For ScInCu2O4 (P2/m), a volume per atom of 14.22 Å³ is targeted, with a tolerance of 0.02 Å³. The biaxial strain in the (001) plane is varied, and each setting is calculated with revPBE in SIESTA 5.4.2. Each calculation must use one of the settings -1, -0.5, 0, +0.5 and +1 %. Settings outside this list are not available.

The initial setting is 0 %. It gives 14.11 Å³. The last result was too low. The correction follows from the fact that stretching a crystal usually gives it more volume. The next run was made at +1 %. This gave 14.31 Å³. A linear estimate from the last two results points to about +0.55 %. The run at +0.5 %, the closest available setting, gives 14.21 Å³. The result meets the target of 14.22 Å³ within the tolerance. No further run is needed, and the search ends after three runs.